Calculations with PET-OMat-S in UPET, carried out for one candidate at a time, are used to find which of 8 crystals of space group Pm that contain platinum has a Debye temperature of 352 K within 4 K. The candidates and their previously known mean atomic mass are as follows.

| candidate | mean atomic mass (u) |
|---|---|
| ZrNiPt2Ge4 | 104 |
| ZrTi6PtSi8 | 50 |
| Pd3Pt3Si2Ge | 115 |
| Ni3Pt3SiGe2 | 104 |
| Pt3RuSi3Ge | 105 |
| MnAl5Co2AuPt | 70 |
| Pd3Pt2IrSi3 | 110 |
| Ni2PdPtSi2Ge2 | 78 |

For crystals of space group Pm that contain platinum, previous results show a lower Debye temperature in most cases where the mean atomic mass is higher. This relation directs the search. ZrNiPt2Ge4 is taken first and gives 200 K. A result below the target calls for a crystal with a lower mean atomic mass. The next candidate, MnAl5Co2AuPt (70 u), gives 349 K. This crystal thus meets the target of 352 K within the tolerance and ends the search after two runs.